# Target density for Hf2NiPtSi4 (Pm), varying the biaxial strain in the (001) plane

The question is at which biaxial strain in the (001) plane the density of Hf2NiPtSi4 (Pm) comes to 10.271 g/cm³, within 0.010 g/cm³. It is settled by r2SCAN calculations run in VASP. We can run at -1.5, -0.75, 0, +0.75 and +1.5 %, nothing in between.

Starting at 0 %: 10.214 g/cm³. Stretching a crystal usually lowers its density. With the current value too low, that points to -0.75 %, which gives 10.273 g/cm³.

Close enough to 10.271 g/cm³, and the search stops here. Interpolated between runs, the point of exactly 10.271 g/cm³ lies near -0.725 %.